# Search among crystals that contain indium for a specified minimum direct gap

This memo reports a search among 10 crystals that contain indium for one with a minimum direct gap of 2.14 eV, to within 0.08 eV. Candidates are calculated one after another with r2SCAN using VASP. Below are the candidates with their mean nearest-neighbour distance, obtained in earlier calculations.

```
candidate     structure  mean nearest-neighbour distance (Å)
Al2In5As5P2         R3m                                2.539
Al2InAs3          I-4m2                                2.493
AlInS3               Cm                                2.374
AlIn2As3             Pm                                2.534
Al2InN3           I-4m2                                1.945
In6Se7           P2_1/m                                2.727
Al2InBP4           P3m1                                2.254
AlIn7As8          P-42m                                2.588
Al2In4Sb3As3         Cm                                2.630
InSiP               R3m                                2.422
```

Within crystals that contain indium, the mean nearest-neighbour distance and the minimum direct gap have tended to move in opposite directions: those with a larger mean nearest-neighbour distance mostly have a smaller minimum direct gap. This informs the choice.

1. First up is AlIn2As3, at 0.76 eV.
2. With the result too low, the search moves to Al2InBP4, whose mean nearest-neighbour distance is 2.254 Å, a smaller value. It yields 0.39 eV.
3. The result for Al2InBP4 moved away from the target, against the rule of thumb, so mean nearest-neighbour distance is not all that counts. The search continues. With the result too low, the search moves to Al2InN3, whose mean nearest-neighbour distance is 1.945 Å, a smaller value. It yields 2.22 eV.

The crystal meets the requirement, so no further candidates are checked. Total: three runs.